Picking a crystal by ionisation energy among films with (010) faces

The question is which of 8 films with (010) faces has an ionisation energy of 5.20 eV, within 0.08 eV. I calculated the ionisation energy with LDA in Quantum ESPRESSO 7.5, one candidate at a time. The table below lists the band gap of each candidate, as known from earlier calculations.

```
candidate         crystal structure    film  band gap (eV)
Na2SO4(010)                    Fddd   4.8 Å          4.663
V2Mn2O7(010)                   C2/m   4.3 Å          0.174
KNO3(010)                      Pnma   7.9 Å          2.368
Pt3Se4S2(010)                    Cm   3.7 Å          0.199
CdSb(010)                      Pbca   8.2 Å          0.545
AlIn2As2P(010)                   Cm   6.2 Å          0.385
Hf3TiO8(010)                   Immm  10.0 Å          2.223
ZnCd2Hg3Te6(010)                 Cm  13.5 Å          0.796
```

Earlier results for films with (010) faces show that a larger band gap mostly goes with a higher ionisation energy, so that's a useful guide for picking the next candidate.

I started with CdSb(010), which gives 4.67 eV.

That's too low, so next is a crystal with a larger band gap: ZnCd2Hg3Te6(010), at 0.796 eV. It gives 5.18 eV.

This one meets the target of 5.20 eV, so the search ends here after two runs.